We have 10 crystals of space group P-3m1 and want one whose elastic constant C11 is 242.8 GPa, give or take 9.0 GPa. We calculate the elastic constant C11 for one candidate after another with PET-OMAD-S in UPET 0.3.1.

We know the volume per atom of every candidate from earlier calculations. The table shows them.

| candidate | volume per atom (Å³) |
|---|---|
| Al2CuPd | 15.7 |
| HgPb2Te3 | 31.2 |
| YGa5N6 | 10.2 |
| CsAu3Se2 | 29.8 |
| CdPb2Te3 | 31.1 |
| GaIn2S3 | 20.9 |
| Cs2AlCuCl6 | 26.1 |
| ZnPb2Te3 | 29.5 |
| SrAl2C2 | 13.9 |
| CuAu5Sn6 | 21.7 |

If we look at earlier results for crystals of space group P-3m1, a larger volume per atom mostly comes with a lower elastic constant C11. We choose the next candidate with that in mind.

1. First up is CdPb2Te3. It comes out at 63.7 GPa.
2. The result is below the target, so we go for a smaller volume per atom. With GaIn2S3, at 20.9 Å³, we get 90.5 GPa.
3. Too low. We move to a smaller volume per atom and take YGa5N6, whose volume per atom is 10.2 Å³. It gives 388.9 GPa.
4. We take a linear estimate through the last two results: a volume per atom of about 15.4 Å³. The best match left is Al2CuPd, at 15.7 Å³, which gives 83.0 GPa.
5. A straight line through the last two results aims at a volume per atom near 12.8 Å³. So we run SrAl2C2, whose volume per atom of 13.9 Å³ is the closest left, and get 244.2 GPa.

That matches what we want, so this crystal is our answer.